**Finding a prescribed density within crystals with the rock-salt structure**

Which of 11 crystals with the rock-salt structure has a density of 5.5 g/cm³, to within 0.2 g/cm³? To answer this, the density is calculated for one candidate at a time, with PBE+SOC in the unnamed code. For each candidate we already know the mean atomic mass, as listed below.

```
candidate	mean atomic mass (u)
NbAs	84
LaSb	130
MoSb	109
SrO	52
AgCl	72
RbCl	60
RbH	43
MoBi	152
KBr	60
LaB	75
GaP	50
```

The choice is guided by earlier results for crystals with the rock-salt structure, in which those with a higher mean atomic mass mostly have a higher density as well.

1. First, MoSb is calculated, giving 8.6 g/cm³.
2. As the result lies above the target, the next choice is AgCl, with a lower mean atomic mass of 72 u. It gives 5.4 g/cm³.

Since this agrees with 5.5 g/cm³, the crystal sought has been found, after two runs.